Choosing the biaxial strain in the (010) plane that gives HfO2 (Pca2_1) a target density

The biaxial strain in the (010) plane is varied until the density of HfO2 (Pca2_1) lies within 0.02 g/cm³ of 10.36 g/cm³. The density is obtained with PET-OMat-S in UPET 0.3.1. Only the settings 0, +0.8, +1.6 and +2.4 % are available for calculation.

The first run, at +1.6 %, gives 10.13 g/cm³. The last result was too low. The relevant physical fact is that stretching a crystal usually lowers its density. Accordingly, 0 % was chosen next. This run gave 10.36 g/cm³. This is within the tolerance. The search is complete.